**Strain along [111] under uniaxial stress required for a given birefringence of SiC (zinc blende)**

The question is which strain along [111] under uniaxial stress brings the birefringence of SiC (zinc blende) to -0.0247, within 0.0040. It is answered by PBE calculations carried out with Quantum ESPRESSO. Runs are available at -1.5, 0, +1.5 and +3 % and at no intermediate or further settings.

The first calculation is done at 0 % and gives 0.0000. The value is above the target, and the direction of change is not yet known, so a second run is done at −1.5 %, giving -0.0228. Since this is close enough to -0.0247, the search is complete.